### On the biaxial strain in the (001) plane required for a given volume per atom of HfTa2Nb2C5 (Imm2)

Calculations with PBE, performed in VASP 6.6.1, are used to determine the biaxial strain in the (001) plane at which HfTa2Nb2C5 (Imm2) attains a volume per atom of 11.953 Å³, to within 0.020 Å³. The set of settings at which calculations were possible is limited to 0, +1, +2 and +3 %.

Calculated at +2 %, the value is 11.801 Å³. At this stage the result is too low. It is known that stretching a crystal usually gives it more volume, and the search therefore moves to +3 %. This setting gives 11.967 Å³. With this result inside the tolerance, the search is complete after two runs.